At which biaxial strain in its plane does the minimum direct gap of MoSe2 (single layer) come to 1.676 eV, within 0.010 eV? This question is answered here with PBEsol calculations in GPAW 26.7.0. Only the settings -1, -0.5, 0, +0.5 and +1 % were available for the runs.

I started with a run at +1 %, which gives 1.467 eV. A value below the target was obtained in the first run, which used a setting at one end of the range. The search is therefore continued on the one remaining side, with 0 %. The result is 1.570 eV. From a linear estimate based on the last two runs, the target should be reached at about -1.03 %. Running at the nearest available setting, -1 %, gives 1.679 eV. This is close enough to the target of 1.676 eV, so the search ended after three runs.